Tuning the density of Ge (diamond) by share of Ge replaced by Si

This protocol describes a search for the share of Ge replaced by Si at which the density of Ge (diamond) equals 2.77 g/cm³ within 0.10 g/cm³. All runs use PBEsol in VASP. The runs can only be carried out at the following settings: 0, 37.5, 50, 87.5 and 100 %.

The first run, at 50 %, gives 3.94 g/cm³. Too high. To learn the direction, we make a second run at 0 %, which yields 5.28 g/cm³. Wrong direction. A run on the other side, at 87.5 %, gives 2.75 g/cm³. Since this value is within the tolerance, we stop here, after three runs. For reference, interpolation between the runs gives about 86.9 % for exactly 2.77 g/cm³.